For AlN (P6_3/mmc), we look for the thickness of a film with (0001) faces that gives a minimum direct gap of 3.471 eV within 0.020 eV. The minimum direct gap is calculated with PBE, using VASP 6.6.1. Only the following settings can be used in a run: 6.3, 8.4, 10.5 and 12.6 Å.

The first setting tried is 12.6 Å, which gives 3.360 eV. The result of the first run, made at the edge of the range of settings, was below the target. This leaves settings on one side only. Of these, 10.5 Å is run next, with the result 3.477 eV. This is within the tolerance, so the search ends.